### Search among crystals that contain magnesium for a given maximum zone-centre phonon frequency without LO shift

Which of 10 crystals that contain magnesium has a maximum zone-centre phonon frequency without LO shift of 260.06 cm⁻¹ within 20.00 cm⁻¹? Maximum zone-centre phonon frequency without LO shift is calculated one candidate at a time with PET-OMAD-S in UPET. Known mean atomic mass of each candidate:

```
candidate           mean atomic mass (u)
MgSn2Pb3Te6 (C2/m)                137.41
MgPd (P4/mmm)                      65.36
Mg4PBr5 (P-62m)                    52.77
MgAuPd6 (P4/mmm)                  107.47
MgPb2S3 (Pmn2_1)                   89.15
MgGa2P2 (P6_3/mmc)                 45.14
MgIn3 (Cu3Au type)                 92.19
MgZrAl4N6 (Cm)                     25.62
MgZr2N3Cl (P4/mmm)                 40.60
Mg4CdS5 (I-4m2)                    36.99
```

For crystals that contain magnesium, earlier results link a higher mean atomic mass mostly to a lower maximum zone-centre phonon frequency without LO shift. The choice of candidates follows this. Candidate 1 is MgIn3, with a maximum zone-centre phonon frequency without LO shift of 155.80 cm⁻¹. Below the target, so a lower mean atomic mass is tried next. MgPd, at 65.36 u, gives 253.49 cm⁻¹. Close enough to 260.06 cm⁻¹, so this is the crystal sought.